Which of 12 crystals of space group P4/nmm has a linear thermal expansion coefficient at 300 K of 28.01 ×10⁻⁶/K, to within 0.80 ×10⁻⁶/K? We calculate the linear thermal expansion coefficient at 300 K with PET-OMAD-S in UPET, one candidate at a time.

Earlier calculations give the following values of shear modulus for the candidates.

| candidate | shear modulus (GPa) |
|---|---|
| WMo | 107 |
| BaAgTeF | 16 |
| NaLiS | 25 |
| TiSiSe | 78 |
| BaCuSF | 31 |
| BaZnAsF | 29 |
| CaAgTeF | 23 |
| TaSiAs | 95 |
| LiBeSb | 22 |
| SrHCl | 25 |
| SrAgTeF | 21 |
| NaMgSb | 15 |

To choose the next candidate, we use a trend seen in earlier results for crystals of space group P4/nmm: where the shear modulus is higher, the linear thermal expansion coefficient at 300 K is mostly smaller.

First we calculate WMo and find 5.24 ×10⁻⁶/K. We fall short of the target, so the next candidate is NaMgSb, with a lower shear modulus of 15 GPa. Its result is 28.09 ×10⁻⁶/K. This value is within the tolerance, so this crystal is the one we wanted.